**Finding the share of Si replaced by Ti that gives SiO2 (P3_121) a chosen mean nearest-neighbour distance**

For SiO2 (P3_121), we search for the share of Si replaced by Ti that gives a mean nearest-neighbour distance of 1.71 Å, within 0.01 Å, using PET-OMat-S as implemented in UPET. We compute this quantity only at 0, 33.3, 66.7 and 100 %.

A first calculation at 0 % gives 1.63 Å. Because the first run sits at an extreme setting and its value falls short of the target, every remaining candidate lies on one side. The next run uses 66.7 % and yields 1.72 Å. With this value inside the tolerance around the target of 1.71 Å, the search concludes. By interpolation between the runs, the exact target of 1.71 Å corresponds to about 59.3 %.